This problem asks for the shear strain between [001] and [110] that brings the band gap of ZnS (zinc blende) to 2.053 eV, within 0.006 eV. Each run is a PBEsol calculation in the unnamed plane-wave code. The settings for which runs can be made are limited to 0, +1.2, +2.4 and +3.6 %. Values between or beyond these cannot be calculated.

The first run, at 0 %, gives 2.086 eV. The first run, at the extreme setting, gave a value that was too high, which leaves only one direction open. The run at +2.4 % comes next and yields 2.013 eV. Taking the last two runs and assuming a straight line, the target is expected near +1.1 %. The nearest possible setting is +1.2 %, and it gives 2.051 eV. This result is acceptable within the tolerance, which ends the search.